For TiCu4S4 (I-42m), we look for the pressure at which the density equals 5.107 g/cm³ within 0.040 g/cm³. Each run uses LDA in VASP 6.6.1. We can run the calculation only at 0, 5, 10 and 20 GPa.

The first run, at 0 GPa, gives 4.894 g/cm³. The value so far is too low. Since pressure raises the density, the next run moves to 5 GPa, which gives 5.114 g/cm³. Here the result reaches the target of 5.107 g/cm³ within the tolerance, and the search ends. The runs, interpolated, give 5.107 g/cm³ exactly at about 4.84 GPa.